The question is at which biaxial strain in its plane the work function of ZrSnTe4 (single layer) comes to 5.398 eV, within 0.010 eV. It is settled by PBE calculations run in VASP. The settings open to us are limited to -2, -1, 0, +1 and +2 %.

First run at 0 % gives 5.280 eV. The value is below the target. A single run says nothing about direction, so +1 % is tried as well and gives 5.343 eV. The last two runs give a linear estimate of about +1.9 %. Nearest available: +2 %, with 5.402 eV. Close enough to 5.398 eV, and the search stops here.